Among 10 crystals that contain zinc, the question is which has a maximum zone-centre phonon frequency without LO shift of 243.82 cm⁻¹, within 20.00 cm⁻¹. To answer it, candidates are calculated in turn with r2SCAN in the unnamed plane-wave code. Earlier calculations give the bulk modulus for every candidate, as listed below.

<table>
<tr><th>candidate</th><th>bulk modulus (GPa)</th></tr>
<tr><td>ZnS (R3m)</td><td>78</td></tr>
<tr><td>ZnGeO3 (R-3)</td><td>195</td></tr>
<tr><td>Zn2Cd3Hg3Se8 (Cmm2)</td><td>54</td></tr>
<tr><td>MgHf2ZnO6 (R3)</td><td>166</td></tr>
<tr><td>ZnSnO3 (R32)</td><td>179</td></tr>
<tr><td>Zn2HgTe3 (P6_3mc)</td><td>45</td></tr>
<tr><td>Zn3TeSeS (P3m1)</td><td>62</td></tr>
<tr><td>ZnHgTeSe (P3m1)</td><td>47</td></tr>
<tr><td>NaScZn4P4 (P2/m)</td><td>77</td></tr>
<tr><td>ZnCdO2 (P4/mmm)</td><td>165</td></tr>
</table>

For crystals that contain zinc, previous results suggest a simple guide: where the bulk modulus is higher, the maximum zone-centre phonon frequency without LO shift is mostly higher as well. The candidates are picked with this in mind. The search starts with ZnS, which gives 341.06 cm⁻¹. Because this is too high, we try ZnHgTeSe, which has a lower bulk modulus (47 GPa), and obtain 174.20 cm⁻¹. The last two points, on a straight line, reach the target at a bulk modulus near 60 GPa. The nearest candidate still untried is Zn3TeSeS (62 GPa), which gives 325.74 cm⁻¹. A linear estimate from the last two results places the target near a bulk modulus of 54 GPa. The closest remaining candidate is Zn2Cd3Hg3Se8, at 54 GPa. It gives 210.02 cm⁻¹. No crystal was found. Taken together, the computed values and the search rule indicate that the wanted bulk modulus lies between 54 GPa and 62 GPa. None of the candidates not yet computed falls there. Of the crystals computed, Zn2Cd3Hg3Se8 came closest, with 210.02 cm⁻¹.